The pressure is sought at which Li2Te (antifluorite) has a mean nearest-neighbour distance of 2.809 Å, within 0.002 Å, using calculations with r2SCAN in GPAW 26.7.0. Runs could be performed at 0, 0.5, 1 and 1.5 GPa and at no other settings.

The initial run at 0 GPa yields 2.827 Å.

It is known that pressure usually brings the atoms closer together. As the current value is too high, the next run uses 0.5 GPa and gives 2.810 Å. The result meets the target of 2.809 Å within the tolerance, so the search stops here.